We asked at which biaxial strain in the (0001) plane the mean nearest-neighbour distance of CdS (wurtzite) reaches 2.574 Å, to within 0.001 Å, and answered this with PET-OMat-S calculations in UPET. Only the settings 0, +0.5, +1 and +1.5 % are accessible in these calculations.

The first run, at +1 %, gives 2.579 Å.

Our value is too high. We know that stretching a crystal usually moves its atoms apart, so the next setting to try is 0 %, and it yields 2.570 Å.

Fitting a straight line to the last two points gives an estimate of about +0.44 %. The next run is at the nearest available setting, +0.5 %, and gives 2.576 Å.

The target of 2.574 Å lies between the results for the neighbouring settings 0 % and +0.5 %, but neither result is within the tolerance. The closest is +0.5 %, with 2.576 Å. A straight line between the two results reaches the target at about +0.33 %.